Tuning Si3Ge5 (P3m1) to a target lattice parameter c by way of the pressure

The question is at which pressure the lattice parameter c of Si3Ge5 (P3m1) comes to 12.930 Å, within 0.005 Å. It is settled by TPSS calculations run in VASP 6.6.1. We can run at 0, 0.5, 1, 1.5 and 2 GPa, nothing in between.

The first run, at 0 GPa, gives 13.038 Å.
Next run: 0.5 GPa, chosen because the value is too high and pressure usually shortens the lattice parameters. It gives 13.009 Å.
The last two runs give a linear estimate of about 1.86 GPa. Nearest available: 2 GPa, with 12.928 Å.
This is within the tolerance, so the search ends.